### Finding the share of Ge replaced by Si that gives Li2La2Ge3 (Cmcm) a target lattice parameter b

For Li2La2Ge3 (Cmcm), I want the share of Ge replaced by Si that puts the lattice parameter b at 18.744 Å, within 0.020 Å. The runs use PBEsol in VASP 6.6.1. The available settings are 0, 16.7, 66.7, 83.3 and 100 %, and I have no runs between them.

I start at 83.3 %, which gives 18.668 Å.
This is below the target, and one run does not show which way to move. A second run at 66.7 % gives 18.705 Å.
I move further in the same direction to 0 %, since the last step was not enough. This gives 18.828 Å.
I next take 16.7 %, between 0 % and 66.7 %, since the target lies between their results. This gives 18.787 Å.
Between 16.7 % and 66.7 % there is no further setting to try, and the target of 18.744 Å lies between their results. Neither result is within the tolerance, so I report the closer one, 66.7 %, with 18.705 Å. Linear interpolation suggests the target would be reached at about 43 %.